**Crystal selection by maximum zone-centre phonon frequency without LO shift among crystals that contain tellurium**

Among 9 crystals that contain tellurium, a crystal with a maximum zone-centre phonon frequency without LO shift of 340.56 cm⁻¹ (tolerance 20.00 cm⁻¹) is sought. Each candidate is calculated separately with PET-OMat-S in UPET 0.3.1. Table: volume per atom of each candidate, taken from earlier calculations.

```
candidate	structure	volume per atom (Å³)
Pt3TeO6	R3	13.605
Hg3Te2S	P3m1	33.554
Zn6TeS5	P3m1	21.631
TeSeO6	Pmma	13.844
Mg2Cd2TeSe3	R3m	30.130
Zn5Cd2Te6S	R3m	30.025
GaAuTeS	Aem2	26.531
ZnPb2Te2Se	P-3m1	29.578
PbBi2Te4	I-4m2	37.203
```

Among crystals that contain tellurium, a larger volume per atom has mostly gone with a lower maximum zone-centre phonon frequency without LO shift in earlier results. The next candidate is chosen on this basis.

1. The first candidate is GaAuTeS. Its maximum zone-centre phonon frequency without LO shift is 301.01 cm⁻¹.
2. The value is too low. Zn6TeS5, with its smaller volume per atom of 21.631 Å³, is calculated next and yields 327.59 cm⁻¹.

This crystal is the one sought, and the search ends.